Here we want to know what share of Cl replaced by Br brings the formation energy of LaCl3 (P6_3/m) to -2.4792 eV/atom, within a tolerance of 0.0100 eV/atom. Each step is a calculation with PBEsol using the unnamed plane-wave code. Before you choose, check which settings are available. The calculations exist only for 0, 16.7, 66.7, 83.3 and 100 %.

Starting at 16.7 %, the result is -2.4588 eV/atom. That is too high. With only one run, we do not yet know which way to go, so a second run is made at 0 %. It gives -2.5134 eV/atom. Neighbouring settings 0 % and 16.7 % bracket the target of -2.4792 eV/atom, yet neither comes within the tolerance, so no setting works here. Of the two, 16.7 % comes closest, giving -2.4588 eV/atom. Drawing a straight line between the two results, we would reach the target at about 10 %.